**Finding the biaxial strain in the (11-20) plane at which AlGaInN3 (P3m1) reaches a target in-plane stress**

At which biaxial strain in the (11-20) plane does the in-plane stress of AlGaInN3 (P3m1) reach 6.31 GPa, within 0.70 GPa? Runs with PBE in Quantum ESPRESSO answer this. Runs are restricted to -1.5, -0.75, +0.75 and +1.5 %, and the search is confined to these settings.

The search begins at -1.5 %, with a result of -7.21 GPa. It is known that more stretching needs more tensile stress. Because the current value is too low, the next run used -0.75 % and obtained -3.47 GPa. The last two runs, joined by a straight line, point to about +1.21 %. At +1.5 %, the nearest available setting, the result is 6.27 GPa. That result is within the tolerance, and the search stops after three runs.